This search looks for the strain along [001] under uniaxial stress at which the uniaxial stress of InAg6Sn (P4/mmm) comes to 0.72 GPa, within 0.06 GPa. Each run uses PBEsol in VASP 6.6.1. Only the values -2, -1, +1 and +2 % can be sampled in the calculations.

The first run, at -1 %, gives -0.43 GPa.

The value is too low at this point. We moved to +2 %, since more stretching needs more tensile stress. The new value is 0.69 GPa.

This is within the tolerance of the target. The search ends here.